For Al2CO (P-6m2), we look for the pressure that gives a band gap of 1.72 eV (within 0.01 eV). Calculations with LDA in Quantum ESPRESSO will tell us. All structures had already been relaxed with PBEsol. The calculations here used those structures. Runs are possible at 0, 3, 6 and 9 GPa, and at no other setting.

We begin with a run at 3 GPa. It returns 1.79 eV.

The value is above the target. With a single point we cannot yet see the direction. We try 0 GPa. The result is 1.71 eV. That meets the tolerance. No further runs are needed.